Using MACE with MACE-MPA-0, we search for the biaxial strain in the (0001) plane that gives BaPt5 (P6/mmm) a density of 15.62 g/cm³, accepting any result within 0.01 g/cm³ of this value. Within the present set of calculations, the setting can take only the values -1.5, -1, -0.5 and 0 %, and values in between are not accessible.

The search opens with a run at -1.5 %, which gives 15.71 g/cm³.

As the current result is too high and stretching a crystal usually lowers its density, the search continues on the side this indicates, with -1 %. That run gives 15.62 g/cm³. The result therefore agrees with the target of 15.62 g/cm³ within the tolerance, and no further runs are needed.